The search covers 11 crystals that contain cadmium. For each candidate, VASP calculates the formation energy with PBE. The target is -0.541 eV/atom, with a tolerance of 0.050 eV/atom. The search uses the known mean atomic mass of each candidate, given below.

| candidate | structure | mean atomic mass (u) |
|---|---|---|
| Cd5TeSe2S2 | R3m | 91.2 |
| Cd2NF | P-3m1 | 64.5 |
| La2Cd3FeCu6 | P2/m | 87.7 |
| MgZnCdO3 | P3m1 | 41.7 |
| Cd5Te4Se | C2/m | 115.1 |
| CaZn3Cd2O6 | P3m1 | 46.4 |
| CdTe | zinc blende | 120.0 |
| MnCd3O4 | Pm-3m | 57.0 |
| CdPbSe2 | Pmn2_1 | 119.4 |
| MgZn2Cd2S5 | C2/m | 54.0 |
| NdCd4Ni | Cmcm | 108.8 |

For crystals that contain cadmium, earlier results show a trend. Where the mean atomic mass is higher, the formation energy is mostly higher. The choice of candidates follows this trend.

The first candidate is CaZn3Cd2O6. Its formation energy comes out as -1.468 eV/atom.

The value is too low. NdCd4Ni is calculated next, because its mean atomic mass of 108.8 u is higher. The result is -0.213 eV/atom.

A linear estimate from the last two results points to a mean atomic mass of about 92.5 u. The closest remaining candidate is Cd5TeSe2S2, with 91.2 u. Its result is -0.568 eV/atom.

The sought crystal has been found. No further candidates are checked.